The task is to find the biaxial strain in the (010) plane that brings the density of SiGe4 (Imma) to 4.94 g/cm³, within 0.01 g/cm³. Each run is a calculation with Tersoff in LAMMPS. Runs are possible at -3, -2, -1 and 0 %, and at no other setting.

The first setting is -1 %. It gives 4.87 g/cm³.
So far the result is too low. It is known that stretching a crystal usually lowers its density. The search therefore moves to -2 %. The value there is 4.94 g/cm³.
The result is close enough to 4.94 g/cm³. The search is complete after two runs.